Out of 14 films with (100) faces that contain silicon, one is sought whose density of states near the Fermi level equals 0.479 states/eV per atom within 0.020 states/eV per atom. The density of states near the Fermi level is computed candidate by candidate with PBEsol in VASP. Previous calculations have determined the mean nearest-neighbour distance of all candidates. The table gives these results.

| candidate | crystal structure | film | mean nearest-neighbour distance (Å) |
|---|---|---|---|
| WMoSi4(100) | C2/m | 11.7 Å | 2.5494 |
| CoPdSi2(100) | P2_1 | 13.8 Å | 2.3626 |
| Si9C(100) | Imm2 | 5.5 Å | 2.1233 |
| SmRuSi(100) | P4/nmm | 4.2 Å | 2.4968 |
| TiPdSi2(100) | Pmn2_1 | 9.8 Å | 2.4860 |
| PdSi(100) | Pnma | 11.1 Å | 2.4081 |
| TiMoSi3Ge(100) | C2 | 6.2 Å | 2.5255 |
| PtSi(100) | Pnma | 11.2 Å | 2.3924 |
| ZrCuSiAs(100) | P4/nmm | 3.6 Å | 2.4521 |
| Si3GeC2(100) | I-4m2 | 8.1 Å | 1.9505 |
| Ni2SiGe(100) | P2_1 | 13.7 Å | 2.3392 |
| TaPdMoSi2Ge(100) | – | 8 Å, Pd at the surface | 2.6127 |
| ThPd2Si2(100) | I4/mmm | 6.3 Å | 2.5385 |
| LaTiSi2(100) | Pmn2_1 | 9.3 Å | 2.5894 |

Earlier work on films with (100) faces that contain silicon links the mean nearest-neighbour distance to the density of states near the Fermi level. Where the mean nearest-neighbour distance is larger, the density of states near the Fermi level is mostly higher as well. This guides the selection.

The first candidate is LaTiSi2(100). Its density of states near the Fermi level comes out as 0.764 states/eV per atom. Too high a value calls for a smaller mean nearest-neighbour distance. The candidate TiMoSi3Ge(100), with 2.5255 Å, is calculated next and gives 0.685 states/eV per atom. A linear estimate from the last two results places the target near a mean nearest-neighbour distance of 2.3589 Å. The closest remaining candidate is CoPdSi2(100), at 2.3626 Å. Its result is 0.474 states/eV per atom. With this result the sought crystal is found. The search is complete.